Exercise: which of 13 crystals that contain oxygen has a density of 6.44 g/cm³, within 0.10 g/cm³? The density is calculated with SevenNet-l3i5+D3(BJ) in SevenNet, one candidate at a time. Each candidate comes with a known mean atomic mass, shown in the table.

| candidate | structure | mean atomic mass (u) |
|---|---|---|
| ZrTiPb2O6 | Imm2 | 65 |
| In2SiGeO7 | Cm | 40 |
| SnO2 | R32 | 50 |
| SrCaHf2O6 | Imm2 | 58 |
| BaPbSO | R3m | 98 |
| Ba2TiSnO6 | Pmm2 | 54 |
| HfSiO4 | P-4m2 | 45 |
| HfTiO4 | P2/c | 48 |
| LaHfNO2 | I2_12_12_1 | 73 |
| BaTiO3 | R3m | 47 |
| AlIn3P2O10 | P1 | 37 |
| Mg3Zn2O5 | R-3m | 28 |
| Ag8S3O | F-43m | 81 |

For crystals that contain oxygen, earlier results link the two properties: a higher mean atomic mass mostly comes with a higher density. This tells us which candidate to try.

The first candidate is In2SiGeO7. Its density comes out as 5.27 g/cm³.

The value falls short of the target. Next is SrCaHf2O6, with a higher mean atomic mass, namely 58 u. The calculation gives 7.27 g/cm³.

The last two results define a straight line. On it, the target falls at a mean atomic mass of about 51 u. SnO2 comes closest, with 50 u, and gives 3.11 g/cm³.

Draw a straight line through the last two points. It meets the target near a mean atomic mass of 56 u. The closest remaining candidate is Ba2TiSnO6 (54 u). The result is 6.49 g/cm³.

The search ends here, since this crystal is the one we looked for.